## Worked exercise: searching crystals that contain gallium for a given Young's modulus

There are 11 candidates, all of them crystals that contain gallium. We want one with a Young's modulus of 34.7 GPa, accurate to 5.0 GPa. The calculations use PBEsol, run in VASP. We already know the mean nearest-neighbour distance for every candidate from earlier calculations. They are collected in the following table.

```
candidate   structure  mean nearest-neighbour distance (Å)
GaIn2N3          Immm                                2.204
Rb2GaInSe4      I-42m                                2.707
NbGaC2         P6_3mc                                2.023
Ga3SbP2         I-4m2                                2.423
Li2GaRh         F-43m                                2.561
Ga2CuPS2        I-4m2                                2.298
GaB5As3P3        P3m1                                2.036
AlGaSbP          Pmm2                                2.463
GaB2SbP2         P3m1                                2.112
Ga3P2N           P3m1                                2.153
YGaN2           P-4m2                                2.064
```

Earlier results for crystals that contain gallium show a trend. Those with a larger mean nearest-neighbour distance mostly have a lower Young's modulus. We use this to guide the choice.

A first calculation for YGaN2 yields a Young's modulus of 90.6 GPa. This is too high. So we choose a crystal with a larger mean nearest-neighbour distance: Ga2CuPS2, with 2.298 Å. It gives 106.7 GPa. For Ga2CuPS2, the value went the wrong way. So the mean nearest-neighbour distance does not fully determine the outcome. The search goes on. We are above the target. We therefore move to a larger mean nearest-neighbour distance. The candidate AlGaSbP has 2.463 Å and gives 93.8 GPa. That value is too high. A larger mean nearest-neighbour distance should help, so we try Rb2GaInSe4 (2.707 Å). The result is 32.9 GPa. The result agrees with the target 34.7 GPa within the tolerance. The search ends with this crystal after four runs.